Looking through films with (110) faces for the right ionisation energy

The question was which of 11 films with (110) faces has an ionisation energy of 5.285 eV, within 0.100 eV. I calculated the ionisation energy one candidate at a time with PBE in CP2K. These calculations start from structures that had already been relaxed with r2SCAN. Here is the band gap for each candidate, taken from earlier calculations:

```
candidate       crystal structure                     film  band gap (eV)
AlAs(110)                       –  14 Å, As at the surface            0.9
LaSO(110)                    Cmce                    5.4 Å            2.1
Si3Ge(110)                   Cmcm          6.3 Å, H-capped            1.5
RbBr(110)               rock salt                    7.4 Å            3.5
Ge(110)                   diamond         10.2 Å, H-capped            0.7
SiGeO4(110)                I4_1md                    6.5 Å            3.0
LuPO4(110)               I4_1/amd                    4.8 Å            4.3
InAgSe2(110)                I-42d                    8.6 Å            1.2
MgSe(110)             zinc blende                    4.2 Å            3.1
LiF(110)                rock salt                   10.1 Å            6.2
Al7Sb2As5(110)                  –  14 Å, Sb at the surface            0.4
```

For films with (110) faces, previous results suggest that the band gap and the ionisation energy mostly rise together. Candidates with a larger band gap should therefore have a higher ionisation energy, and I chose on that basis.

The first candidate was Al7Sb2As5(110), and its ionisation energy came out as 4.727 eV. That is too low, so the next candidate needed a larger band gap: InAgSe2(110), with 1.2 eV. It gave 5.652 eV. Drawing a straight line through the last two points suggests a band gap of roughly 0.9 eV. The closest remaining candidate is AlAs(110), at 0.9 eV, which gave 5.319 eV. Since this is within the tolerance, this crystal is the answer, found after three runs.